The pressure at which InAlN2 (Pmn2_1) reaches a target minimum direct gap

We ask at which pressure the minimum direct gap of InAlN2 (Pmn2_1) reaches 1.06 eV within 0.01 eV, and answer this with revPBE calculations in Quantum ESPRESSO 7.5. A relaxation with PBE provides the crystal structures used here. We compute this quantity only at 0, 1.5, 3, 4.5 and 6 GPa.

Starting at 0 GPa, we obtain a value of 1.03 eV.

The search starts at one end of the range, where the value turns out too low. The remaining settings all lie on one side, and the run with 1.5 GPa returns 1.06 eV.

With this value inside the tolerance around the target of 1.06 eV, the search concludes.